r2SCAN calculations in the unnamed code are used to find, among 9 crystals of space group R32, one with a longitudinal speed of sound of 7.513 km/s. A result within 0.070 km/s counts as a match. Candidates are calculated one by one.

The mean nearest-neighbour distances of the candidates come from earlier calculations. They are as follows.

| candidate | mean nearest-neighbour distance (Å) |
|---|---|
| CdSnO3 | 2.1063 |
| Ta2WN3 | 2.2099 |
| GaInS3 | 2.4845 |
| Ti3Al2W3 | 2.5680 |
| AlInO3 | 1.9702 |
| GaInSe3 | 2.6223 |
| Ti3Ta3Al2 | 2.6359 |
| GaInO3 | 2.0260 |
| LiTa2AgO6 | 2.0321 |

Among crystals of space group R32, those with a larger mean nearest-neighbour distance mostly have a lower longitudinal speed of sound. The search uses this as a guide.

First candidate: GaInS3, with a longitudinal speed of sound of 5.283 km/s. The value falls short. Moving to a smaller mean nearest-neighbour distance, the next candidate is AlInO3 (1.9702 Å). It gives 7.554 km/s. This crystal is the match. The search took two runs.